Let's find the thickness of a film with (110) faces at which the net spin moment per atom of CoPt (P4/mmm) hits 1.24 μB, within 0.01 μB. We use FLEUR MaX-R8.1 with PBE for each run. The settings we can run are 3.8, 5.7, 7.6 and 9.5 Å, and those are the only ones available to us.

First we try 9.5 Å. The result is 1.18 μB. Since the first run sat at one end of the range and its value was already too low, there is only one direction left to go. So we move to 7.6 Å, which gives 1.20 μB. Closer, but not there yet. Going further, to 3.8 Å, gives 1.27 μB. Since the results at 3.8 Å and 7.6 Å fall on opposite sides of the target, we go to 5.7 Å, between the two. That gives 1.24 μB. This result is close enough to the target of 1.24 μB, which ends the search.